Here we're looking for the biaxial strain in the (001) plane that gives B4SbAs3 (Cm) a band gap of 0.940 eV, within 0.030 eV. The calculations are done with GLLB-SC in GPAW 26.7.0. For the structures, we started from ones relaxed with PBEsol. The runs are limited to -3, -2, -1 and 0 %, with nothing in between.

Starting at 0 %, we get 1.278 eV. Here the first run already used the outermost setting and landed too high. With only one side left to try, we take -1 %, and the result is 1.125 eV. A linear estimate based on the last two runs says about -2.2 %. The nearest setting we have is -2 %, giving 0.939 eV. This is close enough to 0.940 eV, within the tolerance, so the search is done after three runs.

The table below lists every run described so far, in the order it was made.

| strain (%) | band gap (eV) |
|---|---|
| 0 | 1.278 |
| -1 | 1.125 |
| -2 | 0.939 |